### Finding the strain along [100] under uniaxial stress that gives TaGaNi3Cu3 (Pmmm) a chosen mean nearest-neighbour distance

We want to find the strain along [100] under uniaxial stress at which TaGaNi3Cu3 (Pmmm) has a mean nearest-neighbour distance of 2.529 Å, with a tolerance of 0.001 Å. To do this, we run PET-OMat-S calculations in UPET 0.3.1 at several settings. Only a fixed set of settings is available for the runs, namely -2.4, -1.6, -0.8 and 0 %.

We begin at 0 % and obtain 2.533 Å. The result so far is too high. Since stretching a crystal usually moves its atoms apart, the next setting should lie on the side that corrects this, so we ran -0.8 %, which gave 2.531 Å.

A linear estimate from the last two runs puts the target at roughly -1.60 %. The nearest setting available is -1.6 %, and the run there yields 2.529 Å. That is close enough to the target of 2.529 Å, and no further runs were needed. In total the search took three runs.